At which pressure does the density of Al2GaN3 (P4/nmm) reach 5.472 g/cm³, within 0.020 g/cm³? We answer this with PET-OMAD-S calculations in UPET. The accessible settings are restricted to 0, 5, 10 and 20 GPa.

The run at 5 GPa returns 5.387 g/cm³. The value is too low. Since pressure raises the density, the next setting is 10 GPa, which gives 5.484 g/cm³. This satisfies the tolerance, and the search is complete after two runs. Interpolation between the runs places exactly 5.472 g/cm³ at about 9.38 GPa.